Which thickness of a film with (010) faces gives WP2 (Cmc2_1) a density of states near the Fermi level of 0.29 states/eV per atom? We accept results within 0.01 states/eV per atom. The calculations use Quantum ESPRESSO 7.5 with PBE. Only a fixed set of settings can be used. These are 5.6, 11.2, 16.8 and 22.4 Å.

The first run, at 16.8 Å, gives 0.32 states/eV per atom.
This is too high. One run does not show which way to go, so we try 22.4 Å. It gives 0.29 states/eV per atom.
That is within the tolerance, so the search stops here.